Target formation energy among crystals of space group P3m1 that contain antimony

This search goes through 12 crystals of space group P3m1 that contain antimony to find a formation energy of -0.33 eV/atom within 0.02 eV/atom. The calculations use PET-OMAD-S in UPET 0.3.1, one candidate at a time. Earlier calculations provide the mean nearest-neighbour distance for every candidate. The following table collects these values.

\begin{tabular}{lr}
\hline
candidate & mean nearest-neighbour distance (Å) \\
\hline
Al3Ga5Sb3As5 & 2.50 \\
Al2SbAs & 2.52 \\
AuPdSiSb & 2.61 \\
InB2Sb3 & 2.39 \\
K5NaSb2 & 3.38 \\
GaInSbN & 2.19 \\
GaBSbAs & 2.27 \\
GaInSb2 & 2.70 \\
In3SbAsP & 2.63 \\
BSbN2 & 1.74 \\
AlGa3SbAs3 & 2.48 \\
AuPdSnSb & 2.75 \\
\hline
\end{tabular}

For crystals of space group P3m1 that contain antimony, earlier results link the mean nearest-neighbour distance to the formation energy. Those with a larger mean nearest-neighbour distance mostly have a lower formation energy. The search makes use of this trend. The first calculation, for K5NaSb2, gives -0.39 eV/atom. This result is too low, so the next candidate should have a smaller mean nearest-neighbour distance. It is GaInSb2, with a mean nearest-neighbour distance of 2.70 Å, and gives -0.08 eV/atom. Too high a result calls for a larger mean nearest-neighbour distance. The candidate AuPdSnSb, at 2.75 Å, gives -0.33 eV/atom. The result agrees with the target of -0.33 eV/atom within the tolerance. This crystal is the one looked for.